The task is to find, among 8 crystals that contain molybdenum, one with a maximum instantaneous d-shell moment of 2.1 μB within 0.1 μB. The maximum instantaneous d-shell moment is calculated with PBEsol+DMFT in w2dynamics, candidate by candidate. Structures come from an earlier relaxation with PBEsol. DMFT describes the paramagnet at 600 K.

The maximum lasting d-shell moment of each candidate is known from earlier calculations:

```
candidate,max. lasting moment of a d shell (μB)
ZrCrMoN3 (Imm2),0.6
MoPbO3 (cubic perovskite),0.6
CaMoO3 (I4/mcm),0.6
MgMoF6 (R-3),1.9
AgPtMo6 (Pm-3),0.1
Al2Mo5 (R-3m),0.1
MoN (P6_3mc),0.1
FeCoPtMo (P4/nmm),2.4
```

Earlier results for crystals that contain molybdenum show that those with a larger maximum lasting d-shell moment mostly have a larger maximum instantaneous d-shell moment. This guides the choice.

CaMoO3 comes first and gives 1.8 μB. Below target. The next candidate, MgMoF6, has a larger maximum lasting d-shell moment of 1.9 μB and gives 2.1 μB. This is the crystal that was looked for, and the search ends.